For FeNi2SbO6 (R3), we search for the biaxial strain in the (0001) plane that gives a density of 5.894 g/cm³, within 0.010 g/cm³. Each run uses PET-OMat-S in UPET. We pick the answer from -2, -1, 0, +1 and +2 %, because those are the only settings we can run.

We begin with 0 %, which gives 5.955 g/cm³. So far the result is too high. We know that stretching a crystal usually lowers its density, so the next run uses +1 % and gives 5.887 g/cm³. That hits the target. The search ends at +1 % with 5.887 g/cm³, after two runs.